# Locating a desired band gap among crystals that contain germanium

The question here is which of 15 crystals that contain germanium has a band gap of 1.1 eV, within 0.2 eV. I calculated the band gap for one candidate at a time with HSE06+D3(BJ) in VASP 6.6.1. The geometry of each crystal comes from a prior relaxation with PBEsol. The search draws on the known mean atomic mass of each candidate, given in this table.

| candidate | mean atomic mass (u) |
|---|---|
| SiGeO4 (Pmn2_1) | 27 |
| K2GeSnCl6 (P4/mmm) | 48 |
| MgGeCS (Pmm2) | 35 |
| CdGeP2 (I-42d) | 62 |
| GeSeS (Pc) | 61 |
| GeSeS (C2) | 61 |
| GeSeS (I2_12_12_1) | 61 |
| CaGaGeH (P3m1) | 46 |
| GeO2 (P6_222) | 35 |
| MgCdGe2P4 (I-4) | 51 |
| GeO2 (P3_221) | 35 |
| MgGeP2 (I-42d) | 40 |
| GePbC2 (P-4m2) | 76 |
| SiGeN2O (Cm) | 29 |
| GeO2 (Pbcn) | 35 |

Among crystals that contain germanium, a higher mean atomic mass has mostly gone with a smaller band gap in earlier results. This guided the choice of candidates. A first calculation for MgCdGe2P4 gave 2.2 eV. With the result too high, a higher mean atomic mass was called for, and GeSeS (Pc) (61 u) came next, giving 2.8 eV. Against expectation, GeSeS (Pc) moved the value away from the target, and the mean atomic mass is therefore not the whole story. As the result was above the target, the next candidate needed a higher mean atomic mass. GePbC2, with 76 u, gave 1.3 eV. With this result inside the tolerance, this crystal is the one sought, found after three runs.